The question here is which of 11 crystals that contain lutetium has a transverse speed of sound of 3.223 km/s, within 0.060 km/s. The transverse speed of sound is calculated with MACE-MPA-0 in MACE 0.3.16, one candidate at a time.

The table below lists the volume per atom of each candidate, taken from earlier calculations.

| candidate | structure | volume per atom (Å³) |
|---|---|---|
| Lu3MgO | Pm-3m | 21.496 |
| LuYSc2Ta4O16 | C2 | 11.839 |
| ThLuAl6 | P-6m2 | 20.250 |
| LuWO4 | Cmmm | 13.057 |
| Lu2ScAlO6 | P-6m2 | 12.313 |
| LuScTi2O6 | P-3m1 | 12.071 |
| La3Lu | Imm2 | 35.054 |
| Lu3ScS4 | Pm-3m | 19.256 |
| LuGaO3 | cubic perovskite | 10.969 |
| Lu2Zr2O7 | Fd-3m | 12.986 |
| LaLuTl2S4 | C2/m | 27.839 |

For crystals that contain lutetium, a larger volume per atom mostly goes with a lower transverse speed of sound, as earlier results show. We use this to choose among the candidates.

Starting with ThLuAl6, we obtain 2.466 km/s.

Since the result is too low, we move to LuGaO3, whose volume per atom of 10.969 Å³ is smaller. Its result is 3.196 km/s.

That settles the search: this crystal is the one that was looked for.